Calculations with PBE+D2, done in ABINIT 10.8.3, are used to find the biaxial strain in the (0001) plane at which the mean nearest-neighbour distance of TiSiC2 (P3m1) comes to 1.9232 Å, within a tolerance of 0.0005 Å. For reference, the available settings are -0.75, 0, +0.75 and +1.5 %, and no others.

At 0 %, the first calculation yields 1.9195 Å. So far the result is too low, and stretching a crystal usually moves its atoms apart. The search therefore continues with +0.75 %, and the value becomes 1.9229 Å. With 1.9229 Å at +0.75 %, the target is met.